Which of 11 crystals of four elements had a volume per atom of 24.96 Å³, within 0.60 Å³? To find out, we calculated the volume per atom of one candidate at a time, using rev-vdW-DF2 in VASP. We already had the mean atomic mass of all candidates, as shown in the table below.

| candidate | mean atomic mass (u) |
|---|---|
| Hf2SnTe2Se4 (P3m1) | 116.3 |
| Cd2SnTe2Se (P3m1) | 113.0 |
| Ge3Sn4Pb4C5 (P3m1) | 98.8 |
| GeAs2Te5C (P3m1) | 96.9 |
| InB2SbN2 (P3m1) | 47.7 |
| Ge2BiSbS5 (P3m1) | 70.7 |
| AsP2H5O10 (P-1) | 16.8 |
| Mo3SnTe5Se3 (P3m1) | 106.8 |
| HfTaSnSe6 (P3m1) | 105.8 |
| InGe2BiTe5 (P-3m1) | 123.0 |
| WSn3Te5Se3 (P3m1) | 117.9 |

We used a trend seen in earlier results for crystals of four elements: those with a higher mean atomic mass mostly had a larger volume per atom. This guided which candidate we picked.

We started with Ge2BiSbS5. Its volume per atom was 22.85 Å³. Since the value was too low, the next candidate needed a higher mean atomic mass. We took GeAs2Te5C (96.9 u), which gave 25.01 Å³. Its result fell within the tolerance of the target, and we ended the search after two runs.